Calculations with r2SCAN (unnamed code) are used to find the biaxial strain in the (0001) plane that brings the volume per atom of SiGe (R3m) to 21.614 Å³, within 0.040 Å³. Calculations are available only at the following settings: -0.5, 0, +0.5 and +1 %.

Starting at 0 %, the calculation returns 21.344 Å³. It is known that stretching a crystal usually gives it more volume. As the value so far is too low, the search moves to +1 %, which gives 21.695 Å³. The target lies between the results at 0 % and +1 %. The intermediate setting +0.5 % gives 21.519 Å³. No setting meets the tolerance. The target of 21.614 Å³ lies between the results for +0.5 % and +1 %, which are neighbouring settings, but neither result is close enough. The closest is +1 %, at 21.695 Å³. Linear interpolation between the two places the target at about +0.77 %.

The table below lists every run in the sequence in which it was carried out.

\begin{tabular}{lr}
\hline
strain (\%) & volume per atom (Å³) \\
\hline
0 & 21.344 \\
1 & 21.695 \\
0.5 & 21.519 \\
\hline
\end{tabular}